### Tuning the mean nearest-neighbour distance of Hg2PbP2 (P-4m2) through the pressure

The question was at which pressure the mean nearest-neighbour distance of Hg2PbP2 (P-4m2) reached 2.751 Å, within 0.004 Å. We answered it with PBE calculations in the unnamed plane-wave code. The available settings were 0, 1.5, 3 and 6 GPa. No others could be used.

A first run at 0 GPa came out at 2.843 Å.

So far the result was too high. It is known that pressure usually brings the atoms closer together. That pointed to 1.5 GPa as the next setting. The run gave 2.813 Å.

Fitting a straight line to the last two points gave about 4.6 GPa. At 6 GPa, the nearest available setting, the value was 2.753 Å.

This was within the tolerance. The search stopped.